Which of 8 crystals of two elements has a density of states near the Fermi level of 0.511 states/eV per atom, within 0.008 states/eV per atom? Calculations with vdW-DF3-opt2 in Quantum ESPRESSO 7.5 are run for one candidate at a time. Before these calculations, all structures had been relaxed with r2SCAN. The mean atomic mass is already known for every candidate. The table below lists it.

\begin{tabular}{lrr}
\hline
candidate & structure & mean atomic mass (u) \\
\hline
TaNi3 & P6\_3/mmc & 89.26 \\
TaS & I4\_1md & 106.50 \\
Sc3N2 & R-3m & 32.58 \\
Y3N2 & R-3m & 58.95 \\
CuPd & CsCl type & 84.98 \\
CuAu & CsCl type & 130.26 \\
NbS & I4\_1md & 62.48 \\
Cu3Pt & Cu3Au type & 96.43 \\
\hline
\end{tabular}

In crystals of two elements, the density of states near the Fermi level and the mean atomic mass have mostly varied in opposite directions in earlier results. The search relies on this tendency when choosing candidates.

For the first candidate, Sc3N2, the density of states near the Fermi level is 0.611 states/eV per atom.

Since the result is too high, a candidate with a higher mean atomic mass is chosen. Y3N2 has a mean atomic mass of 58.95 u and gives 0.662 states/eV per atom.

The result for Y3N2 moved away from the target, against the rule of thumb. The mean atomic mass is therefore not all that counts. The search goes on. Since the result is too high, a candidate with a higher mean atomic mass is chosen. TaNi3 has a mean atomic mass of 89.26 u and gives 0.507 states/eV per atom.

It meets the target of 0.511 states/eV per atom within the tolerance. The search ends after three runs.